SnC (P6_3mc): matching a target band gap through the pressure

Our goal was a band gap of 1.031 eV, within 0.030 eV, for SnC (P6_3mc). The question was which pressure gave this, and we found out by calculation with PBEsol in GPAW. We could only run calculations at 0, 4, 8, 12 and 16 GPa, so we limited the search to these settings.

As a starting point we chose 0 GPa. The result was 0.891 eV. We had started at one end of the range, and the result there was already too low. Because no setting lay further out on that side, the search could only continue in the other direction. The next run used 4 GPa and returned 1.044 eV. This met the target of 1.031 eV within the tolerance, so we stopped.